# Target formation energy among crystals of three elements

Calculations with LDA in VASP 6.6.1 were made, one candidate at a time, to find which of 11 crystals of three elements had a formation energy of -0.480 eV/atom within 0.100 eV/atom. Earlier calculations had already given the mean nearest-neighbour distance of every candidate. These values are listed below.

```
candidate,structure,mean nearest-neighbour distance (Å)
YScO3,P3m1,2.1351
ScAlN2,Imma,2.0944
Co5AgSn2,Pm,2.5067
HfTiC2,P6_3mc,2.0168
LaMg2Cu9,P6_3/mmc,2.5221
LiPSe2,Cm,2.3493
NbW3S8,P-6m2,2.4049
NbWMo,Fmm2,2.7010
Ni3PbS4,Pmmm,2.2240
HfGeO4,P2_1/m,1.8497
GaTlS2,P-6m2,2.4493
```

The choice was guided by earlier results for crystals of three elements, in which a larger mean nearest-neighbour distance mostly went with a higher formation energy.

The search began with NbWMo, which gave -0.075 eV/atom.

Too high, so the search moved to a smaller mean nearest-neighbour distance, choosing LaMg2Cu9 at 2.5221 Å. It gave -0.154 eV/atom.

Being too high, the result pointed to a smaller mean nearest-neighbour distance. GaTlS2 (2.4493 Å) was calculated next and gave -0.417 eV/atom.

Its result matched -0.480 eV/atom within the tolerance, which made it the crystal looked for.